# The share of P replaced by As that gives AlP (wurtzite) a chosen lattice parameter a

Runs with PBE in VASP 6.6.1 search for the share of P replaced by As that brings the lattice parameter a of AlP (wurtzite) to 4.01 Å, within 0.01 Å. Runs are possible only at 0, 16.7, 66.7, 83.3 and 100 %.

A first calculation at 16.7 % returns 3.91 Å. Below target. A second run at 66.7 % is needed to see the direction, and it gives 3.99 Å.

A straight line through the last two runs reaches the target near 79 %. The nearest available setting is 83.3 %, which gives 4.02 Å. That meets the target: 83.3 %, with 4.02 Å, after three runs.